Screening crystals that contain indium for a target longitudinal speed of sound

Candidates: 11 crystals that contain indium. Target longitudinal speed of sound 4.325 km/s ± 0.100 km/s. One calculation per candidate, PET-OMAD-S, UPET 0.3.1. Known mean atomic mass for all candidates:

<table>
<tr><th>candidate</th><th>mean atomic mass (u)</th></tr>
<tr><td>Sc4AlInN6 (Cm)</td><td>33.81</td></tr>
<tr><td>ScInO3 (P6_3/mmc)</td><td>41.55</td></tr>
<tr><td>InB2SbP2 (P3m1)</td><td>53.36</td></tr>
<tr><td>GaIn2Sb2P (I-4m2)</td><td>95.64</td></tr>
<tr><td>GaInBiAs (Pmm2)</td><td>117.11</td></tr>
<tr><td>GaInSe3 (P6_3/mmc)</td><td>84.29</td></tr>
<tr><td>Al3InAs3P (Pmm2)</td><td>56.44</td></tr>
<tr><td>Al2In2SbAs3 (Amm2)</td><td>78.77</td></tr>
<tr><td>In4SbAs2P (Pmm2)</td><td>95.23</td></tr>
<tr><td>Ga3InSb4 (Pmm2)</td><td>101.38</td></tr>
<tr><td>In3SbS3 (R3c)</td><td>80.34</td></tr>
</table>

Guide for the search: in earlier results for crystals that contain indium, longitudinal speed of sound mostly falls as mean atomic mass rises, a higher mean atomic mass going with a lower longitudinal speed of sound. GaIn2Sb2P first. Result 3.914 km/s. Below target, so lower mean atomic mass next: GaInSe3, mean atomic mass 84.29 u, gives 3.813 km/s. GaInSe3 moved the result away from the target, against the rule of thumb. Mean atomic mass does not decide alone. Search continues. To bring the result up, Al2In2SbAs3 is calculated next, with a lower mean atomic mass of 78.77 u. It gives 4.335 km/s. This crystal fits. No further candidates checked.